**Finding the share of Ru replaced by Ir that gives RuSe2 (Pa-3) a target density**

We want to find the share of Ru replaced by Ir at which RuSe2 (Pa-3) has a density of 10.710 g/cm³, give or take 0.100 g/cm³. The runs use PBEsol in VASP. The settings available for a run are 0, 25, 50, 75 and 100 %, and nothing in between.

We start at 0 % and get 8.296 g/cm³. With the first run at the end of the range already too low, every remaining candidate lies on one side. The workflow picks 25 % and obtains 8.969 g/cm³. Drawing a straight line through the last two points puts the target near 90 %. We run at 100 %, the closest setting we can use, and get 10.686 g/cm³. That is close enough to 10.710 g/cm³, and the search ends after three runs.

All runs are summarised in the following table, kept in the order in which they ran.

| share replaced (%) | density (g/cm³) |
|---|---|
| 0 | 8.296 |
| 25 | 8.969 |
| 100 | 10.686 |